### Biaxial strain in the (10-10) plane as a handle on the density of GaSe (P6_3/mmc)

For GaSe (P6_3/mmc), we want the biaxial strain in the (10-10) plane that gives a density of 4.642 g/cm³ within 0.010 g/cm³. Calculations with rVV10 in the unnamed plane-wave code settle this. The set of possible settings is limited to -1, 0, +1 and +2 %.

The search begins with a run at 0 %, which gives 4.795 g/cm³.
Our value is too high. It is known that stretching a crystal usually lowers its density. Following that, we try +2 % and obtain 4.644 g/cm³.
This is within the tolerance, so the search ends here.